The pressure at which LiAlSi (half-Heusler) has a mean nearest-neighbour distance of 2.50 Å (tolerance 0.01 Å) is determined from a series of LDA calculations with ABINIT. Calculations are available only at 0, 2.5, 5, 7.5 and 10 GPa.

An initial calculation at 0 GPa gives 2.53 Å. It is known that pressure usually brings the atoms closer together. As the value so far is too high, the search continued with 5 GPa. The result was 2.47 Å.

By a linear estimate from the two latest runs, the target lies at about 2.5 GPa. The run is made at 2.5 GPa, the nearest possible setting, and gives 2.50 Å. The deviation from the target 2.50 Å is within the tolerance, so the search stops here.

All runs described above are listed below in the order in which they were carried out.

| pressure (GPa) | mean nearest-neighbour distance (Å) |
|---|---|
| 0 | 2.53 |
| 5 | 2.47 |
| 2.5 | 2.50 |